Target band gap of ScAl2InO6 (R3) and the biaxial strain in the (0001) plane that yields it

The aim is to find the biaxial strain in the (0001) plane that brings the band gap of ScAl2InO6 (R3) to 3.65 eV, within 0.01 eV. We answer this with PBEsol in GPAW 26.7.0. The available settings are limited to -3, -2, -1 and 0 %.

The first run, at 0 %, gives 3.44 eV. Because the first run already sits at the end of the available range and its result is too low, the search continues on the one remaining side with -1 %, which yields 3.55 eV. A linear estimate from the last two runs places the target near -1.9 %. We run the closest available setting, -2 %, and obtain 3.66 eV. This satisfies the tolerance, and the search concludes.